Using GPAW at the HSE06@PBE level, we search for the biaxial strain in the (11-20) plane at which the minimum direct gap of Al2Ga3InN6 (P3m1) equals 1.924 eV within 0.020 eV. The crystal structures entering these calculations had been optimized with PBEsol. In the present work, only the settings -1, 0, +1 and +2 % were accessible to calculation.

A first calculation is made at 0 %, giving 2.198 eV.

The first value is above the target, and a single point cannot show the trend. A run at −1 % therefore follows, giving 2.241 eV.

Reversing direction after the unfavourable step, we perform a run at +2 %, which gives 1.912 eV.

The value thus meets the target of 1.924 eV within the stated tolerance, and the search ends here after three runs.

From the interpolated results, exactly 1.924 eV corresponds to a setting of about +1.92 %.